# Matching a wanted in-plane Young's modulus within a set of single layers

We search among 11 single layers for one with an in-plane Young's modulus of 62.87 N/m. A difference of 4.00 N/m is allowed. Each candidate is calculated in turn with PBE in VASP.

Earlier calculations give the mean nearest-neighbour distance of each candidate. The table below lists them.

```
candidate  mean nearest-neighbour distance (Å)
NbReS4                                    2.41
BiAsTeSe2                                 2.82
ScSbTeSe2                                 2.79
ZnCdI4                                    2.91
Re2SeS3                                   2.42
B4PN3                                     1.52
CuO                                       1.95
HfO2                                      2.10
Al3BN4                                    1.62
SnS2                                      2.60
Ge                                        2.38
```

The mean nearest-neighbour distance helps us here. In earlier results for single layers, crystals with a larger mean nearest-neighbour distance mostly had a lower in-plane Young's modulus. We begin with Re2SeS3 and obtain 99.50 N/m. The value is above the target. Next comes ScSbTeSe2, whose mean nearest-neighbour distance is larger at 2.79 Å. The result is 61.29 N/m. The result is close enough to 62.87 N/m, and the search stops here.